**Pressure and the mean nearest-neighbour distance of ZnSiN2 (P-6m2)**

The question here is at which pressure the mean nearest-neighbour distance of ZnSiN2 (P-6m2) comes within 0.001 Å of 1.800 Å. I answered it with PBE+D3(BJ) calculations in CP2K 2026.2. Calculations are possible at 0, 3, 6 and 12 GPa only, and at no other setting.

A first calculation at 0 GPa gives 1.815 Å.
The current value is too high. From physics, pressure usually brings the atoms closer together. The next setting is therefore 3 GPa, and there the value is 1.807 Å.
A straight line through the two latest runs points to about 5.6 GPa. The nearest available setting is 6 GPa, where I obtained 1.800 Å.
This is within the tolerance, so I ended the search here.